Crystals of two elements: locating a target longitudinal speed of sound

Given 12 crystals of two elements, we look for one whose longitudinal speed of sound equals 3.17 km/s within 0.20 km/s, calculating candidates one by one with r2SCAN+rVV10 in VASP.

From earlier calculations, the candidates have the following mean nearest-neighbour distance:

```
candidate           mean nearest-neighbour distance (Å)
WN (WC type)                                      2.187
SnS2 (Fd-3m)                                      2.569
Nb3Pt (Pm-3n)                                     2.668
CdTe (wurtzite)                                   2.825
InN (wurtzite)                                    2.158
CsH (rock salt)                                   3.152
NbIr3 (Cu3Au type)                                2.762
Al2Ru (I4/mmm)                                    2.582
MoSi2 (P6_222)                                    2.553
HgTe (wurtzite)                                   2.832
GeC (zinc blende)                                 1.985
ScPd3 (Cu3Au type)                                2.804
```

Among crystals of two elements, a larger mean nearest-neighbour distance mostly goes with a lower longitudinal speed of sound, according to earlier results. The search uses this rule. The first candidate is GeC. Its longitudinal speed of sound comes out as 8.38 km/s. The result exceeds the target. We therefore choose HgTe, whose mean nearest-neighbour distance is larger (2.832 Å), and obtain 2.76 km/s. A straight line through the last two results puts the target at a mean nearest-neighbour distance of about 2.770 Å. Of the remaining candidates, NbIr3 comes nearest (2.762 Å). It gives 5.86 km/s. This result is too high. A crystal with a larger mean nearest-neighbour distance is tried next. That is CdTe, with a mean nearest-neighbour distance of 2.825 Å. It gives 3.23 km/s. This crystal is the one sought, and the search ends.